The question was at which biaxial strain in the (11-20) plane the density of FeBC (P6_3mc) reached 5.490 g/cm³, within 0.010 g/cm³. We answered it with PBE calculations in VASP 6.6.1. The available settings were -1, -0.5, 0, +0.5 and +1 %. No others could be used.

We started at 0 %. The result was 5.438 g/cm³. The current value was too low. The next step followed from the fact that stretching a crystal usually lowers its density. We chose −1 %. It gave 5.535 g/cm³. From the last two runs, a straight line gave about −0.54 %. We took −0.5 %, the closest available. It gave 5.486 g/cm³. This lay within the tolerance of the target, so we stopped.

The runs were as follows, in order.

| strain (%) | density (g/cm³) |
|---|---|
| 0 | 5.438 |
| −1 | 5.535 |
| −0.5 | 5.486 |